Which of the films that contain yttrium has the wanted band gap?

Which of 10 films that contain yttrium has a band gap of 1.6 eV, within 0.1 eV? We calculate the band gap with PBEsol in VASP, one candidate at a time.

From earlier calculations, the candidates have the following values of mean nearest-neighbour distance.

```
candidate	crystal structure	film	mean nearest-neighbour distance (Å)
YMg2(10-10)	P6_3/mmc	10.4 Å	3.091
LiYS2(11-20)	R-3m	3.9 Å	2.413
Y2ScAlN4(010)	C2/m	8.1 Å	2.089
YAgTe2(100)	P-42_1m	10.4 Å	2.798
YWN3(001)	C2/c	11.6 Å	1.923
YCuSO(11-20)	R3m	7.6 Å	2.138
Y2HfGeO7(010)	Cm	13.9 Å	1.906
Y2O3(11-20)	P-3m1	3.6 Å	2.108
Gd2YN3(001)	–	7 Å, Gd at the surface	2.365
YScAs2(110)	P4/mmm	8.4 Å	2.745
```

In earlier results for films that contain yttrium, the mean nearest-neighbour distance and the band gap mostly move in opposite directions, so a larger mean nearest-neighbour distance points to a smaller band gap. This guides the choice. For YAgTe2(100), the first candidate, the calculated band gap is 0.5 eV. Since the result is below the target, we look for a smaller mean nearest-neighbour distance. Gd2YN3(001), at 2.365 Å, gives 0.0 eV. With Gd2YN3(001), the value moved away from the target. The rule of thumb does not hold here, which means the mean nearest-neighbour distance is not all that counts. We continue. Since the result is below the target, we look for a smaller mean nearest-neighbour distance. Y2HfGeO7(010), at 1.906 Å, gives 3.7 eV. The linear estimate from the last two results is a mean nearest-neighbour distance of about 2.167 Å. The closest remaining candidate is YCuSO(11-20), with 2.138 Å, and it yields 1.7 eV. The search ends here, as this crystal matches what we were looking for.